### Which biaxial strain in the (0001) plane brings the mean nearest-neighbour distance of MnTe (P6_3/mmc) to a set value

For MnTe (P6_3/mmc), the mean nearest-neighbour distance is to be brought to 2.820 Å, within 0.002 Å, by choosing the biaxial strain in the (0001) plane. Calculations with PBEsol in VASP at different settings settle the question. Calculations are available only at 0, +1.2, +2.4 and +3.6 %, so the answer has to be chosen from among these settings.

A first calculation at +1.2 % yields 2.805 Å. As the value we have is too low, we use the fact that stretching a crystal usually moves its atoms apart to decide where to go next. This points to +2.4 %, for which the calculation gives 2.819 Å. The result agrees with 2.820 Å to within the tolerance, and no further runs are needed.